We look for a crystal with a change in volume per atom of −0.471 %, allowing 0.100 %. There are 10 candidates, all point defects in crystals that contain sulfur. The calculations use PBE+D3(BJ) in the unnamed code, one candidate at a time. Earlier calculations provide the distance to the site's neighbours. The table shows it for each candidate.

| candidate | crystal structure | defect | mean distance to neighbours (Å) |
|---|---|---|---|
| NbMoSeS3 | P3m1 | Br-doped, cell of 24 atoms | 2.61 |
| Cu2TeS | P4mm | 6.25% Sb | 2.67 |
| PdS2 | Pbca | Rh-doped, cell of 24 atoms | 2.40 |
| TaSnSe2S2 | Pm | Cl-doped, cell of 24 atoms | 2.77 |
| Sn3Se2S4 | P-3m1 | As-doped, cell of 36 atoms | 2.71 |
| Nb2WMoS8 | Pmm2 | Sb-doped, cell of 48 atoms | 2.57 |
| TaMoS4 | P-6m2 | Br-doped, cell of 24 atoms | 2.66 |
| WMoS4 | P-6m2 | 25% Sb, +2.25% biaxial strain in the (0001) plane | 2.53 |
| ReMoSe2S2 | Cm | N-doped, cell of 24 atoms | 2.01 |
| HfSnS4 | P-3m1 | 25% Sb | 2.60 |

We choose by distance to the site's neighbours. For point defects in crystals that contain sulfur, a larger distance to the site's neighbours has mostly gone with a larger change in volume per atom. Start with N-doped ReMoSe2S2. The result is −1.028 %. Below the target. The next candidate, WMoS4 with 25% Sb, has a larger distance to the site's neighbours of 2.53 Å. It gives −0.431 %. So this is the crystal we wanted. It meets −0.471 %.